We want the volume per atom of CoSi2 (fluorite) at 12.19 Å³, within 0.02 Å³. Calculations with PET-OMAD-S in UPET 0.3.1 tell us which biaxial strain in the (111) plane achieves this. We treat the settings as a discrete list: -2.25, -1.5, -0.75 and 0 %. A run at any value outside this list is not possible.

We begin at 0 %, which gives 12.50 Å³.
So far the result is too high. We know that stretching a crystal usually gives it more volume. This points us to -0.75 %, and the run there gives 12.38 Å³.
A linear estimate from the last two runs points to about -1.94 %. We run at -2.25 %, the closest setting we have, and get 12.19 Å³.
The result matches 12.19 Å³ within the tolerance, which ends the search.